# Finding the strain along the line at right angles to a shortest lattice vector under uniaxial stress at which HfPtTe2S2 (single layer) reaches a target mean nearest-neighbour distance

To locate the strain along the line at right angles to a shortest lattice vector under uniaxial stress at which HfPtTe2S2 (single layer) attains a mean nearest-neighbour distance of 2.523 Å within 0.001 Å, we performed PBEsol calculations in GPAW at several settings. Runs are available at 0, +1, +2 and +3 % and at no other setting.

Starting at 0 %, we obtain 2.514 Å.

As the current result is too low and stretching a crystal usually moves its atoms apart, the search continues on the side this indicates, with +1 %. That run gives 2.516 Å.

The last step went in the right direction but not far enough, so we continue further to +3 %, which gives 2.522 Å.

The result therefore agrees with the target of 2.523 Å within the tolerance, and no further runs are needed.